Using PBE in the unnamed plane-wave code, calculate the volume per atom of 12 crystals that contain zinc one by one until one comes to 21.6 Å³ within 0.6 Å³. The mean atomic mass of each candidate is already known:

| candidate | structure | mean atomic mass (u) |
|---|---|---|
| Zn3SeS2 | I-4m2 | 56.5 |
| ZnSe | zinc blende | 72.2 |
| Zn2N | P3m1 | 48.3 |
| ZnO | P6_122 | 40.7 |
| Zn2SnN2 | P-6m2 | 55.5 |
| ZnS | I-43m | 48.7 |
| TaZnAl2N4 | P3m1 | 44.5 |
| Mg2Zn3O5 | R-3m | 32.5 |
| Mg5ZnS6 | P-3m1 | 31.6 |
| ZnSiP2 | C2/c | 38.9 |
| ZnO | NiAs type | 40.7 |
| ZnBe2Se3 | P6/mmm | 53.4 |

Within crystals that contain zinc, earlier results suggest that a higher mean atomic mass mostly means a larger volume per atom. Candidates picked with that in mind.

For TaZnAl2N4, taken first, the calculated volume per atom is 11.9 Å³. Result below target. Next candidate Zn3SeS2, whose mean atomic mass of 56.5 u is higher. It gives 21.2 Å³. This crystal meets the target of 21.6 Å³. Search ended after two runs.